This search seeks the pressure for which ZnPbTe2 (R-3m) has a mean nearest-neighbour distance of 2.9398 Å, with a tolerance of 0.0030 Å. Each run is an r2SCAN calculation performed in VASP. Within this study, a crystal can be evaluated at 0, 1, 2, 3 and 4 GPa only.

The first run, at 0 GPa, gives 2.9942 Å.

So far the value is too high. It is known that pressure usually brings the atoms closer together. The search therefore moves to 2 GPa, and the result is 2.9573 Å.

According to a linear estimate based on the last two runs, the target should be met at about 2.9 GPa. At 3 GPa, the nearest setting that can be used, the result is 2.9408 Å.

The target of 2.9398 Å is thereby met within the tolerance, and the search stops here.